The target is an elastic constant C33 of 290 GPa for TaP (I4_1md). A deviation of up to 2 GPa is acceptable. We change the pressure and calculate with PET-OMAD-S in UPET. Only the following settings can be chosen for a run: 0, 2, 4 and 8 GPa.

At 0 GPa, the first calculation yields 272 GPa.
A result that is too low at the outermost setting leaves only one direction open. The subsequent run therefore used 2 GPa, for which the value was 281 GPa.
A straight line through the two latest points crosses the target at roughly 4.0 GPa. So we go to 4 GPa, the nearest setting. This gives 290 GPa.
This result is within the tolerance. No more runs are needed.

The next table repeats each run from the steps above. The rows follow the order of the runs.

```
pressure (GPa)	C33 (GPa)
0	272
2	281
4	290
```